Which of 13 crystals that contain lead has an effective electron mass of 0.96 mₑ, within 0.03 mₑ? Effective electron mass is calculated one candidate at a time with PBEsol in GPAW 26.7.0. The band gap of each candidate is known from earlier calculations.

```
candidate,structure,band gap (eV)
GePb2O6,C2,0.3
GeSnPb2S6,Amm2,1.1
Ba3V4Pb3S16,C2/m,0.9
Pb2Sb3AsO12,P312,1.9
SrTi2PbO6,Fm-3m,1.9
Tl2SnPbIBr5,Pmmm,0.4
RbPbI2Br,P4/mmm,1.1
Cs2SnPbBr5Cl,Amm2,0.7
ScAlSnPbO6,R3,2.2
Mg2PbS3,P-3m1,1.1
GePbB2O6,R-3,3.6
BaSr2PbHF7,Pm,3.8
Ba3ZrPb2O9,P-3m1,1.0
```

Earlier results for crystals that contain lead show that those with a larger band gap mostly have a larger effective electron mass. This guides the choice.

Run 1 is GeSnPb2S6, with effective electron mass at 0.20 mₑ.

The value lies below the target, and a candidate with a larger band gap is taken: GePbB2O6 (3.6 eV), which gives 0.56 mₑ.

That is too low, so the next candidate has a larger band gap: BaSr2PbHF7, with 3.8 eV. It gives 0.95 mₑ.

This crystal meets the target of 0.96 mₑ within tolerance. Search ends.